# Identification of a crystal with a prescribed effective electron mass among crystals of four elements

Among 8 crystals of four elements, a crystal with an effective electron mass of 0.082 mₑ within 0.020 mₑ is sought. The candidates are calculated one after another with PBE+D3 in VASP. The geometries used here had been obtained beforehand by relaxation with PBEsol.

Values of the minimum direct gap are available from earlier calculations for all candidates and are collected in the table below.

```
candidate	minimum direct gap (eV)
AlGaInN3 (P2_1)	1.72
AlIn4As3P2 (I-4m2)	0.46
La2AlGaO6 (R-3)	4.42
Li2CdSiO4 (C2/m)	2.78
MgZnHgTe3 (P3m1)	0.42
ZnIn4CdO8 (F-43m)	1.25
Zn2CdHgS4 (Cm)	0.94
Cd5TeSe2S2 (I-4m2)	0.53
```

Earlier results indicate that, within crystals of four elements, the effective electron mass mostly rises with the minimum direct gap: those with a larger minimum direct gap have a larger effective electron mass. The search was directed on this basis.

For AlGaInN3, the first crystal calculated, the effective electron mass comes out as 0.187 mₑ.

To lower the result, a crystal with a smaller minimum direct gap is selected: ZnIn4CdO8 (1.25 eV). Its calculation yields 0.177 mₑ.

The value is too high, and Zn2CdHgS4, having a smaller minimum direct gap of 0.94 eV, is therefore examined. It gives 0.122 mₑ.

A straight line through the last two results places the target at a minimum direct gap of about 0.71 eV. Of the remaining candidates, Cd5TeSe2S2 comes nearest (0.53 eV) and gives 0.075 mₑ.

This crystal meets the target within the tolerance and is thus the one being looked for.